# The density of AlGa2InO6 (R3) as a function of biaxial strain in the (0001) plane

The question here concerns AlGa2InO6 (R3): for what biaxial strain in the (0001) plane is its density equal to 6.164 g/cm³, within 0.008 g/cm³? I address it with WC, as implemented in SIESTA. Calculations are available only at the following settings: -1.5, -1, -0.5 and 0 %.

The run at 0 %, with which I began, gives 6.140 g/cm³. It is known that stretching a crystal usually lowers its density. With the current value too low, this points me towards -1 %, where the result is 6.217 g/cm³. Drawing a straight line through the two most recent points, I expect the target at about -0.31 %. The nearest setting I can use is -0.5 %, giving 6.178 g/cm³. Since the results for -0.5 % and 0 % enclose the target of 6.164 g/cm³ and no setting lies between these two, the search cannot go further, although neither result is within the tolerance. A linear estimate puts the target at about -0.32 %. The best available setting is -0.5 %, with 6.178 g/cm³.

The following table gathers the runs described above in the order in which they were made.

<table>
<tr><th>strain (%)</th><th>density (g/cm³)</th></tr>
<tr><td>0</td><td>6.140</td></tr>
<tr><td>-1</td><td>6.217</td></tr>
<tr><td>-0.5</td><td>6.178</td></tr>
</table>